To find out which share of Si replaced by Ge brought the mean nearest-neighbour distance of WSi2 (I4/mmm) to 2.6136 Å (within 0.0040 Å), I did a series of calculations in the unnamed code with PBEsol. Runs were possible at 0, 25, 50, 75 and 100 % and at no other settings.

My first run was at 0 %. It gave 2.5938 Å.

The result from the first run, made at an end setting, was too low. Because no setting existed past that end, the search could only continue in one direction, and 25 % gave 2.6067 Å.

The last two runs, joined by a straight line, pointed to about 38 %. The closest setting I could use was 50 %, and it gave 2.6254 Å.

I stopped once it was clear that no setting would work. 25 % and 50 % are neighbours, and their results enclosed 2.6136 Å, but neither came within the tolerance. A straight line through the two results crosses the target at about 34 %. The closest actual result was 2.6067 Å, for 25 %.